Finding the shear strain between [001] and [010] that gives Ta5W3 (P2/m) a target mean nearest-neighbour distance

The study seeks the shear strain between [001] and [010] at which Ta5W3 (P2/m) has a mean nearest-neighbour distance of 2.741 Å, within 0.001 Å. We run r2SCAN in VASP to find it. Runs are available at 0, +1.5, +3 and +4.5 % and at no other setting.

The search begins at 0 %, which gives 2.759 Å. The opening run at the edge of the range returns a value above the target. That leaves settings on one side only, and +1.5 % comes next, with a result of 2.756 Å. The step helps but not enough. A run further on, at +4.5 %, returns 2.741 Å. This falls inside the tolerance, and no further run is needed.

The table below lists every run described above, in the order we carry them out.

| strain (%) | mean nearest-neighbour distance (Å) |
|---|---|
| 0 | 2.759 |
| 1.5 | 2.756 |
| 4.5 | 2.741 |